## Finding the pressure that gives MgO (P6_3/mmc) the volume per atom we want

The question here is simple: which pressure gives MgO (P6_3/mmc) a volume per atom of 10.709 Å³, to within 0.060 Å³? We answer it step by step with SevenNet-0 calculations in SevenNet 0.13.0. Each calculation has to use one of the settings listed here: 0, 4, 8, 12 and 16 GPa.

At 16 GPa, the first run comes out at 10.261 Å³.

So far the value is too low. Since pressure lowers the volume per atom, the next setting to try is 8 GPa, which gives 10.737 Å³.

This is within the tolerance, so the search ends here.